The question addressed here is which strain along [1-100] under uniaxial stress gives SiSn (wurtzite) a mean nearest-neighbour distance of 2.582 Å, to within 0.001 Å. Runs are carried out with PBEsol in the unnamed plane-wave code. Only the settings -1, 0, +1 and +2 % are available for these runs.

A first calculation at 0 % returns 2.592 Å. It is known that stretching a crystal usually moves its atoms apart. With the present value too high, the search therefore moves to -1 %, which returns 2.581 Å. The result is within tolerance, which concludes the search. An interpolation between runs places the exact value of 2.582 Å at around -0.91 %.